Searching crystals of space group P3m1 that contain nitrogen for a given elastic constant C11

Among 15 crystals of space group P3m1 that contain nitrogen, we are looking for one with an elastic constant C11 of 240 GPa, within 8 GPa. We compute the elastic constant C11 for one crystal after another, using LDA in VASP. Here is the volume per atom for each candidate, known from earlier calculations:

```
candidate  volume per atom (Å³)
YScGaN3                    11.3
ScGa2N3                    12.0
ScInN2                     14.4
Al2GaInN4                  11.6
Ga3As2N                    18.3
GaAlN2                     10.7
YScInN3                    12.4
AlGa2N3                    10.8
ScAlInN3                   10.5
GaInN2                     13.1
Ga2InN3                    12.4
ScAl4GaN6                  11.0
ZnSiN2                     10.2
ScGaN2                     12.5
ZrMoCN                     10.7
```

Among crystals of space group P3m1 that contain nitrogen, earlier results show that a larger volume per atom mostly comes with a lower elastic constant C11. This guides which candidate we try next.

1. Our first choice is ZrMoCN, and we get 524 GPa.
2. The result exceeds the target. The next choice, Ga3As2N, has a larger volume per atom of 18.3 Å³ and gives 138 GPa.
3. As the result falls short of the target, ScInN2, with a smaller volume per atom of 14.4 Å³, is calculated next and gives 238 GPa.

This result is close enough to 240 GPa, which makes it the crystal we were after.